This search covers 11 films with (001) faces and targets an ionisation energy of 7.26 eV within 0.10 eV. The ionisation energy is calculated for each candidate in turn, with RPBE in SIESTA 5.4.2. Before the calculations, the structures were relaxed using PBE. The table below lists the band gap for every candidate, taken from earlier calculations.

```json
[
  {"candidate": "SrZrO3(001)", "crystal structure": "Pnma", "film": "8.7 Å", "band gap (eV)": 3.5},
  {"candidate": "MoPbO4(001)", "crystal structure": "I4_1/a", "film": "12.3 Å", "band gap (eV)": 2.8},
  {"candidate": "CaSe(001)", "crystal structure": "rock salt", "film": "14.9 Å", "band gap (eV)": 2.4},
  {"candidate": "ScAlO3(001)", "crystal structure": "C2/m", "film": "19.2 Å", "band gap (eV)": 3.8},
  {"candidate": "HfO2(001)", "crystal structure": "P2_1/c", "film": "5.2 Å", "band gap (eV)": 4.4},
  {"candidate": "HfSiO4(001)", "crystal structure": "I4_1/a", "film": "10.5 Å", "band gap (eV)": 4.5},
  {"candidate": "MgTi2O5(001)", "crystal structure": "Cmcm", "film": "10.1 Å", "band gap (eV)": 2.2},
  {"candidate": "ScTaO4(001)", "crystal structure": "P2/c", "film": "7.7 Å", "band gap (eV)": 3.0},
  {"candidate": "Sc2AlN3(001)", "crystal structure": "I4/mmm", "film": "19.6 Å", "band gap (eV)": 0.2},
  {"candidate": "Ag2CO3(001)", "crystal structure": "P2_1/m", "film": "15.0 Å", "band gap (eV)": 0.9},
  {"candidate": "Ag2Te(001)", "crystal structure": "P2_1/c", "film": "7.7 Å", "band gap (eV)": 0.6}
]
```

Earlier results for films with (001) faces show that those with a larger band gap mostly have a higher ionisation energy, which guides our choice among them.

Our first calculation, for HfO2(001), yields 6.77 eV. The result is below the target. Next is HfSiO4(001), with a larger band gap of 4.5 eV, giving 7.19 eV. With this result the crystal meets the target of 7.26 eV, and we stop after two runs.